The question considered here is the pressure at which ZrHfNbVO8 (I-4) attains a lattice parameter c of 10.193 Å, with a tolerance of 0.007 Å. Calculations with r2SCAN+D3(BJ), carried out in the unnamed code, are used to answer it. Calculations are available only at 0, 1.5, 3, 4.5 and 6 GPa.

The search begins at 4.5 GPa, where the result is 10.223 Å. The value obtained so far is too high. Since pressure usually shortens the lattice parameters, the next setting is 6 GPa, which gives 10.192 Å. The value is thus close enough to the target of 10.193 Å, and the search concludes.